Using share of Cl replaced by Br to adjust the mean nearest-neighbour distance of Mg2PCl (P-6m2)

Calculations with PET-OMAD-S+D3(BJ) in UPET are used to answer one question: at which share of Cl replaced by Br does Mg2PCl (P-6m2) reach a mean nearest-neighbour distance of 2.5634 Å, within 0.0030 Å? The choice is restricted. Runs are possible at 0, 33.3, 66.7 and 100 %, and not at values in between.

The first run, at 0 %, gives 2.5459 Å.

The opening run, at one extreme of the settings, fell short of the target. Because of this, only settings on one side are left. We try 66.7 % next and obtain 2.5632 Å.

This is within the tolerance of the target, so the search ends after two runs.